We seek the biaxial strain in the (110) plane that brings the volume per atom of Ba2ZrPbO6 (P4/mmm) to 15.70 Å³. The tolerance is 0.02 Å³. Calculations use PBE in GPAW. Calculations are available only at -1, -0.5, 0, +0.5 and +1 %.

The search begins at 0 %, with a result of 15.61 Å³. The value so far is too low. Since stretching a crystal usually gives it more volume, the next run uses +0.5 %. It gives 15.71 Å³. The target is reached within the tolerance. In total, two runs were made.